At which biaxial strain in the plane normal to [001] does the shortest interatomic distance of Al2Cu (I4/mcm) come to 2.46 Å, within 0.01 Å? Calculations with PBE in the unnamed code answer this. Runs are available only at the following settings: -4.16, -0.88, 0 and +0.91 %.

At 0 %, the starting point, the result is 2.44 Å. The value is below the target, and a single run cannot tell the direction. A second run at -4.16 % gives 2.52 Å. The last two runs, joined by a straight line, give an estimate of about -1.04 %. The next run therefore goes to -0.88 %, the nearest available setting, giving 2.46 Å. That is within the tolerance, so the search ends here.